### Screening of crystals of space group I-42m by band gap

A search was made among 13 crystals of space group I-42m for a band gap of 0.52 eV, within 0.10 eV, with each candidate calculated in turn using PBEsol in VASP.

The following table gives the mean atomic mass of each candidate, which was known before the search began.

<table>
<tr><th>candidate</th><th>mean atomic mass (u)</th></tr>
<tr><td>CdAg2SiTe4</td><td>108</td></tr>
<tr><td>ZnAu2SnSe4</td><td>112</td></tr>
<tr><td>BaAg2GeSe4</td><td>93</td></tr>
<tr><td>Si2GeSn5</td><td>90</td></tr>
<tr><td>Rb2HgSnTe4</td><td>125</td></tr>
<tr><td>LaYAl2O6</td><td>38</td></tr>
<tr><td>KMg2InS4</td><td>41</td></tr>
<tr><td>NaScRu2O6</td><td>37</td></tr>
<tr><td>MgCu2SiSe4</td><td>62</td></tr>
<tr><td>Zr2HfGeO8</td><td>47</td></tr>
<tr><td>CaSc2ZrO6</td><td>32</td></tr>
<tr><td>Zr3TiS8</td><td>48</td></tr>
<tr><td>MnAg2SnS4</td><td>65</td></tr>
</table>

Among crystals of space group I-42m, a higher mean atomic mass had been found mostly to go with a smaller band gap in earlier results. The search made use of this trend. For Si2GeSn5, the first candidate, the calculated band gap was 0.00 eV. Being too low, the result led to the choice of MnAg2SnS4, a crystal with a lower mean atomic mass of 65 u, which yielded 0.00 eV. As the value fell short of the target, the next candidate was Zr3TiS8, whose mean atomic mass was lower at 48 u. The result was 0.56 eV. This crystal satisfied the requirement of 0.52 eV, and the search closed after three runs.